We want to find the biaxial strain in the (0001) plane at which ZrHfS4 (P-3m1) has a volume per atom of 24.0 Å³, give or take 0.1 Å³. To find it, we run r2SCAN+rVV10 calculations in VASP. The available settings are limited to 0, +1.5, +3 and +4.5 %.

We start at 0 % and get 22.5 Å³. Our current value is too low, and stretching a crystal usually gives it more volume. The search therefore moves to +3 %, which gives 23.5 Å³. A straight line through the last two runs reaches the target at about +4.5 %. The nearest setting available is +4.5 %, which gives 24.0 Å³. The result is close enough to the target, so we are done after three runs.